Calculations with r2SCAN+rVV10 in VASP 6.6.1 are used to find, among 11 sheets that contain selenium, a crystal whose minimum direct gap equals 0.614 eV to within 0.040 eV. Only one candidate is calculated at a time. Earlier calculations provide the mean nearest-neighbour distance of every candidate, as summarised in the table below.

| candidate | form | mean nearest-neighbour distance (Å) |
|---|---|---|
| GeSnTeSe | 3 layers | 2.67 |
| WSeS | 3 layers | 2.45 |
| Ge2Bi2Se5 | 2 layers | 2.83 |
| PtSe2 | parallel, Se over Se | 2.51 |
| GaInSe3 | single layer | 2.49 |
| GeSn2Se6 | 2 layers | 2.61 |
| Mo2SeS3 | 2 layers | 2.42 |
| MoTeSe | 2 layers | 2.60 |
| Sb4Te2Se3S | 2 layers | 2.84 |
| WSe2 | 3 layers | 2.53 |
| WMoSeS3 | single layer | 2.42 |

Earlier results for sheets that contain selenium show that those with a larger mean nearest-neighbour distance mostly have a smaller minimum direct gap. This was used to guide the choice of candidates. For GeSn2Se6, the first candidate, the minimum direct gap is calculated to be 0.947 eV. As the value exceeds the target, a candidate with a larger mean nearest-neighbour distance is chosen, namely GeSnTeSe (2.67 Å), which yields 0.640 eV. This crystal is thus the one sought, and no further candidates were calculated. In total, two runs were made.